Among 9 crystals of space group I-4m2, we looked for one with a minimum direct gap of 1.219 eV, allowing 0.100 eV, and evaluated the candidates one by one with PBE in Quantum ESPRESSO 7.5.

The formation energy of every candidate is available from earlier calculations and is collected here.

| candidate | formation energy (eV/atom) |
|---|---|
| B3AsN2 | -0.168 |
| Zn4HgS5 | -0.684 |
| Sc2AlInN4 | -1.042 |
| KAlF4 | -3.243 |
| CdPb4Se5 | -0.419 |
| HfSi2SnO8 | -2.616 |
| ZrHfGe2O8 | -2.554 |
| YNbSi2O8 | -2.863 |
| Cd5Te2S3 | -0.538 |

Earlier results for crystals of space group I-4m2 show that those with a higher formation energy mostly have a smaller minimum direct gap, which guides the choice among these candidates.

1. The first candidate is B3AsN2, whose minimum direct gap comes out as 1.009 eV.
2. The value is below the target, and the next candidate therefore has a lower formation energy. For CdPb4Se5, with -0.419 eV/atom, the result is 0.812 eV.
3. The result for CdPb4Se5 moved away from the target, against the rule of thumb, so the formation energy is clearly not all that counts. We continued the search nonetheless. Since the result is too low, we chose Zn4HgS5, whose formation energy is lower at -0.684 eV/atom, and obtained 1.173 eV.

With this the target of 1.219 eV is met within the tolerance, and this crystal is the answer.